## The net spin moment per atom of Fe2CoNi (P-6m2) as a function of share of Fe replaced by Pd

The search concerns Fe2CoNi (P-6m2) and asks which share of Fe replaced by Pd brings its net spin moment per atom to 0.988 μB, within 0.050 μB. The answer is obtained from WC calculations in FLEUR MaX-R8.1. The crystal structures had been relaxed with PBE beforehand. Calculations are available only at 0, 33.3, 50, 83.3 and 100 %.

Initially, a run is made at 33.3 %. It returns 1.547 μB.

Since the result exceeds the target and the direction of the dependence is not yet known, a further run follows at 83.3 %. The result there is 1.008 μB.

This satisfies the tolerance. The search therefore ends, having required two runs in total.